# Crystals with the cubic perovskite structure that contain bromine: screening for a target density

Of 8 crystals with the cubic perovskite structure that contain bromine, the one whose density equals 4.00 g/cm³ to within 0.04 g/cm³ is to be identified. Calculations are done singly, with MACE-MPA-0 using MACE.

As a guide, the mean atomic mass of each candidate is tabulated below.

| candidate | mean atomic mass (u) |
|---|---|
| KPbBr3 | 97.2 |
| CsTlBr3 | 115.4 |
| CsPbBr3 | 116.0 |
| CsCdBr3 | 97.0 |
| RbPbBr3 | 106.5 |
| RbHgBr3 | 105.2 |
| CsCaBr3 | 82.5 |
| CsSnBr3 | 98.3 |

The choice is guided by a trend seen in earlier results for crystals with the cubic perovskite structure that contain bromine: where the mean atomic mass is higher, the density is mostly higher as well.

The search began with KPbBr3. Its density came out as 3.78 g/cm³.

The result falls short of the target. The next candidate is therefore RbHgBr3, whose mean atomic mass is higher at 105.2 u. Its result was 4.79 g/cm³.

The straight line through the two latest results met the target at a mean atomic mass of about 98.9 u, and CsSnBr3, at 98.3 u, was the nearest candidate left. It gave 4.00 g/cm³.

This identifies the crystal in question, and no further candidates were examined.